We want to find, among 8 single layers, a crystal with an energy above the bulk of 0.380 J/m², allowing 0.009 J/m² either way. The energy above the bulk is calculated one candidate after another with PBE+D2 in Quantum ESPRESSO 7.5. For each candidate, the mean nearest-neighbour distance has been calculated before, and we gather these values in the table below.

```
candidate  mean nearest-neighbour distance (Å)
MoS2                                     2.414
MoSe2                                    2.540
MoTe2                                    2.736
NiO2                                     1.879
MoTeSe                                   2.611
C                                        1.424
CoTe2                                    2.571
As2O3                                    1.820
```

Earlier results for single layers show that those with a larger mean nearest-neighbour distance mostly have a higher energy above the bulk, and we use this to guide the choice among the candidates.

1. The search opens with MoS2, whose energy above the bulk is 0.282 J/m².
2. The value lies below the target, so the next candidate should have a larger mean nearest-neighbour distance. We take MoTeSe, with 2.611 Å, and obtain 0.456 J/m².
3. From a linear estimate through the last two results, the target should lie at a mean nearest-neighbour distance near 2.525 Å. Of the candidates still open, MoSe2 at 2.540 Å is nearest. It gives 0.384 J/m².

The result meets the condition, so this is the crystal sought, found after three runs.